The question is at which biaxial strain in the (001) plane the volume per atom of Ge (diamond) reaches 22.292 Å³, within 0.070 Å³. I answer it with Tersoff calculations in LAMMPS. My runs are limited to -2.4, -1.2, 0, +1.2 and +2.4 %.

My first setting was 0 %, which gives 22.626 Å³. Status: the value is too high. From physics, stretching a crystal usually gives it more volume. I therefore ran −1.2 % next, which returned 22.259 Å³. That is within tolerance, so I stopped there. If I interpolate between the runs, 22.292 Å³ itself would fall at about −1.09 %.